### Finding the strain along [0001] under uniaxial stress that gives Si9Ge5 (R3m) the volume per atom we want

Suppose we want the volume per atom of Si9Ge5 (R3m) to be 22.703 Å³, give or take 0.020 Å³. What strain along [0001] under uniaxial stress is needed? Calculations with GFN1-xTB, using tblite 0.8.0, will tell us. You cannot pick any setting you like, though. A run can be carried out at -1.5, -0.75, 0, +0.75 and +1.5 % only.

We begin at +1.5 %, which gives 22.944 Å³. So far the value is too high. Since stretching a crystal usually gives it more volume, the next setting to try is +0.75 %, which gives 22.848 Å³. We moved in the right direction, but not by enough. The next run is further on, at -0.75 %, and gives 22.661 Å³. Since the target falls between the values at -0.75 % and +0.75 %, the next run is at 0 %, in between. This gives 22.756 Å³. Between the neighbouring settings -0.75 % and 0 %, the result passes the target of 22.703 Å³, yet neither lands within the tolerance. The search therefore ends without a match. The nearest result is 22.661 Å³, for -0.75 %, and interpolating in a straight line puts the target at about -0.42 %.